Which of 10 crystals that contain oxygen has a minimum direct gap of 5.820 eV, to within 0.200 eV? The minimum direct gap is calculated for one candidate at a time, with G0W0@PBE in VASP 6.6.1. The crystal structures had been relaxed with PBEsol before these calculations were carried out.

For every candidate, the mean atomic mass is already known and is given in the following table.

| candidate | mean atomic mass (u) |
|---|---|
| CdTiO3 (R3c) | 41.7 |
| K2TaNbO6 (Pmm2) | 44.8 |
| TiSiO4 (I-4) | 23.3 |
| Si3GeO8 (C2) | 23.7 |
| Ba2SnO4 (I4/mmm) | 65.3 |
| Ge2SnO6 (C2) | 40.0 |
| SrTi2PbO6 (P4/mmm) | 48.7 |
| Y2O3 (P-3m1) | 45.2 |
| ScAl2InO6 (P-3m1) | 31.0 |
| ZrO2 (I4_1/amd) | 41.1 |

For crystals that contain oxygen, previous calculations suggest that as the mean atomic mass rises, the minimum direct gap tends to fall. We choose the next candidate on that basis.

The first candidate is Si3GeO8, whose minimum direct gap comes out at 8.083 eV.

Too high. A higher mean atomic mass should help, so ZrO2 is next, with a mean atomic mass of 41.1 u. It gives 5.886 eV.

That is within the tolerance, so the search ends here after two runs.